### A search among films with (100) faces for a given ionisation energy

An ionisation energy of 5.7 eV, within 0.1 eV, is to be found among 8 films with (100) faces. Calculations with HISS in the unnamed code are carried out for one candidate at a time. All calculations were performed on structures that had been relaxed with r2SCAN beforehand.

The band gap of each candidate is known from earlier calculations and is listed in the table below.

| candidate | crystal structure | film | band gap (eV) |
|---|---|---|---|
| Mg4NiO5(100) | C2/m | 17.1 Å | 1.0 |
| CaPdBN(100) | P4/nmm | 9.3 Å | 0.3 |
| FeAsSe(100) | P2_1/c | 10.7 Å | 1.4 |
| Ag2S3(100) | Fdd2 | 9.0 Å | 2.0 |
| RhP2(100) | P2_1/c | 15.8 Å | 0.4 |
| MgNb2S4(100) | Pnnm | 5.7 Å | 0.8 |
| BaSrCa2Sb2O(100) | I4mm | 4.8 Å | 1.2 |
| V2O5(100) | Pmmn | 8.8 Å | 3.8 |

The selection makes use of the observation, from earlier results for films with (100) faces, that a larger band gap is mostly accompanied by a higher ionisation energy.

A value of 3.1 eV results for CaPdBN(100), the first candidate. A crystal with a larger band gap is needed because the last value is too low. The choice falls on Ag2S3(100) (band gap 2.0 eV), which gives 6.5 eV. A straight line through the last two results places the target at a band gap of about 1.6 eV. Of the candidates left, FeAsSe(100) comes nearest, with 1.4 eV, and it gives 5.7 eV. With this, the crystal that was sought has been found.